Task: find which of 11 films that contain sulfur has an ionisation energy of 5.64 eV, within 0.07 eV. The ionisation energy is calculated for one candidate at a time, with WC in GPAW. All geometries come from a prior relaxation with r2SCAN.

The table lists the band gap for each candidate, from earlier calculations.

| candidate | crystal structure | film | band gap (eV) |
|---|---|---|---|
| Cd3TeSeS(100) | Imm2 | 6.5 Å | 1.2 |
| PbSO3(010) | P2_1/m | 8.0 Å | 2.4 |
| Tl3AsSe2S(010) | Cm | 14.4 Å | 1.0 |
| YTlS2(11-20) | R-3m | 7.9 Å | 1.8 |
| PbS(001) | rock salt | 6.0 Å | 1.7 |
| CdPb2S3(100) | Immm | 8.0 Å | 1.3 |
| Pb2SeS(100) | P4/nmm | 8.6 Å | 1.1 |
| ZnCd2SeS2(100) | I-4m2 | 8.1 Å | 1.5 |
| BeS(110) | zinc blende | 5.2 Å | 3.9 |
| GaCuS2(110) | I-42d | 7.5 Å | 1.5 |
| MgZnSeS(11-20) | R3m | 8.1 Å | 2.5 |

For films that contain sulfur, earlier results show a trend: those with a larger band gap mostly have a higher ionisation energy. The search uses this. The first run is on PbS(001). It gives 4.54 eV. Too low. We choose MgZnSeS(11-20), with a larger band gap of 2.5 eV. It gives 6.11 eV. Linear estimate from the last two results: band gap near 2.3 eV. Closest remaining candidate: PbSO3(010), at 2.4 eV. Result: 5.65 eV. This is the crystal in question, and the search is done.